The mean nearest-neighbour distance of crystals of space group Pm: a targeted search

This page records a search among 12 crystals of space group Pm for a mean nearest-neighbour distance of 1.65 Å (tolerance 0.04 Å). Each candidate was calculated individually with PBEsol as implemented in VASP 6.6.1. The mean atomic mass is available for all candidates and is tabulated here.

```
candidate       mean atomic mass (u)
Mg2ZnNiO4                      29.58
Cs2Rb2NCl                      81.04
MgBe3O4                        14.42
Ti4Ni4Si3Ge                    48.59
HgSnTeSe                      131.47
TaNbW2Se8                     106.11
AlGa3BiAs3                     83.74
TaNbW2                        160.38
ZrSi3Ge2C2                     43.10
Mg4Te2SeS                      57.93
Fe3Co3Ni3PdPt2                 84.75
Ni3PtSi4                       60.44
```

Within crystals of space group Pm, the mean atomic mass and the mean nearest-neighbour distance have mostly risen together in earlier results, those with a higher mean atomic mass having a larger mean nearest-neighbour distance. The next candidate is chosen accordingly.

Starting with Fe3Co3Ni3PdPt2, the result is 2.48 Å. The next candidate is MgBe3O4, selected for its lower mean atomic mass of 14.42 u, since the previous value was too high. Its result is 1.67 Å. This crystal meets the target within the tolerance and is the one sought.